Among 11 crystals of 5 elements, I searched for the one whose transverse speed of sound is 3.071 km/s, with a tolerance of 0.090 km/s. I calculated the transverse speed of sound for each candidate in turn using MACE-MPA-0 in MACE 0.3.16.

The following table shows the volume per atom of the candidates, as known from earlier calculations.

| candidate | structure | volume per atom (Å³) |
|---|---|---|
| Mn2Cu4PtSnS8 | Amm2 | 19.552 |
| HfTiMo2CN3 | P3m1 | 10.660 |
| Sr2ScMnO5F | Pmmm | 12.922 |
| MgCu2SiSe3S | Cm | 21.672 |
| HfSi2Ge2Sn3O16 | Pmm2 | 10.654 |
| TiTa2NbV2C4 | Pm | 11.887 |
| Al2In2CdHgO8 | Pm | 12.821 |
| MgZnCd2Te2Se2 | P1 | 30.779 |
| ZrSi3GeSnN8 | Pm | 12.794 |
| BaSrTaSnO6 | P4/mmm | 14.546 |
| ZrHfCo4Si3Ge | Amm2 | 13.777 |

For crystals of 5 elements, earlier results suggest that the transverse speed of sound is mostly lower when the volume per atom is larger. I used this rule to pick candidates. The first candidate I calculated was Mn2Cu4PtSnS8, and its transverse speed of sound came out as 1.858 km/s. Because the result was too low, I looked for a smaller volume per atom and chose HfTiMo2CN3 at 10.660 Å³. I got 3.414 km/s. I drew a straight line through my last two results, which reaches the target at a volume per atom of roughly 12.620 Å³. I therefore chose ZrSi3GeSnN8, whose volume per atom is 12.794 Å³, and got 3.085 km/s. That meets the target of 3.071 km/s within the tolerance, so this is the crystal I wanted, found after three runs.